# Target maximum zone-centre phonon frequency without LO shift: a search over crystals that contain zirconium

Which of 10 crystals that contain zirconium has a maximum zone-centre phonon frequency without LO shift of 870.6 cm⁻¹, within 20.0 cm⁻¹? We compute the maximum zone-centre phonon frequency without LO shift one candidate at a time with MACE-MPA-0 in MACE 0.3.16. The mean atomic mass is already known for all candidates:

| candidate | structure | mean atomic mass (u) |
|---|---|---|
| Zr2HfSiO8 | R-3m | 43.1 |
| Ca3Zr3In2C2 | P-4m2 | 64.8 |
| ZrNiPtSi2 | I-4m2 | 80.2 |
| Zr2AuBiO6 | P4/mmm | 68.4 |
| SrZr2SnO6 | Pmm2 | 48.5 |
| ZrHf2NbO8 | Pmm2 | 55.8 |
| ZrRuN | Pmn2_1 | 68.8 |
| ZrTi2NbO8 | I-4m2 | 34.0 |
| ZrMo3N4 | P2/m | 54.4 |
| Zr2HfSiO8 | Cmm2 | 43.1 |

Following earlier results for crystals that contain zirconium, in which a higher mean atomic mass mostly came with a lower maximum zone-centre phonon frequency without LO shift, the choice is made accordingly.

1. Starting with ZrMo3N4, the maximum zone-centre phonon frequency without LO shift comes out as 586.5 cm⁻¹.
2. Below the target, hence ZrTi2NbO8 next, whose mean atomic mass of 34.0 u is lower. Result: 874.7 cm⁻¹.

The result is within tolerance, so this is the crystal sought, and the search ends after two runs.